## The band gap on the k-point mesh of crystals of space group Fm-3m: a targeted search

This page records a search among 13 crystals of space group Fm-3m for a band gap on the k-point mesh of 6.78 eV (tolerance 0.20 eV). Each candidate was calculated individually with PBE+U as implemented in VASP. Gaps under 0.1 eV are given as zero. Values of the formation energy from earlier calculations are available for all candidates and are shown in the table.

| candidate | formation energy (eV/atom) |
|---|---|
| Sr2VCrO6 | −2.83 |
| Eu3Ag8Pd12P6 | −0.35 |
| KGd3F10 | −4.24 |
| Mn6BiO8 | −1.71 |
| Rb2TlFeF6 | −2.73 |
| EuZr3O4F6 | −4.04 |
| Eu2MgMoO6 | −2.87 |
| Ba2GdBiO6 | −2.80 |
| Li20Gd2ErAs6 | −0.41 |
| Cs2RbGdCl6 | −2.53 |
| Gd6Al16Os7 | −0.54 |
| Ba2CoMoO6 | −2.53 |
| Li23Gd6C | 0.02 |

The selection is guided by earlier results for crystals of space group Fm-3m: in these, a higher formation energy mostly goes with a smaller band gap on the k-point mesh. The first candidate is Rb2TlFeF6, whose band gap on the k-point mesh comes out as 2.96 eV. The next candidate is EuZr3O4F6, selected for its lower formation energy of −4.04 eV/atom, since the previous value was too low. Its result is 2.07 eV. Contrary to the rule of thumb, the result for EuZr3O4F6 moved away from the target, so the formation energy is evidently not the only factor. The search continues. As the result falls short of the target, the search moves to a lower formation energy. The next candidate, KGd3F10 (−4.24 eV/atom), yields 6.69 eV. This is the crystal that was looked for, and the search concludes after three runs.